# A target band gap for CdO (zinc blende): search over the thickness of a film with (110) faces

The task is set for CdO (zinc blende). At which thickness of a film with (110) faces does its band gap come to 0.573 eV, within 0.020 eV? Calculations with PBE+D3 in GPAW 26.7.0 with local orbitals are used to answer this. Before these calculations, the structures had been relaxed with PBEsol. The runs are limited to 5.4, 7.2, 9 and 10.8 Å.

A first run at 7.2 Å gives 0.676 eV. This is too high. From one run, the direction is not known. So a second run is made at 10.8 Å. It gives 0.496 eV.

One result at 7.2 Å and one at 10.8 Å enclose the target. So the next run is made at 9 Å, giving 0.571 eV. With this, the tolerance is met after three runs. No further runs are made.

The runs are collected in the table below. They are given in the order in which they were carried out.

| thickness (Å) | band gap (eV) |
|---|---|
| 7.2 | 0.676 |
| 10.8 | 0.496 |
| 9 | 0.571 |